**Search over biaxial strain in the (001) plane for a target volume per atom of CrFeAs4 (P2/m)**

For CrFeAs4 (P2/m), the biaxial strain in the (001) plane is varied until the volume per atom is within 0.05 Å³ of 15.68 Å³. All runs use PET-OMat-S in UPET 0.3.1. The data set contains runs at -2, -1, 0, +1 and +2 % and at no other settings.

The first run, at 0 %, gives 16.15 Å³. Value so far: too high. Physically, stretching a crystal usually gives it more volume. The search therefore moves to -1 %, with the result 15.95 Å³. From the last two points, a straight line predicts the target at about -2.4 %. Running at -2 %, the nearest available value, gives 15.70 Å³. This is within the tolerance, and the search ends.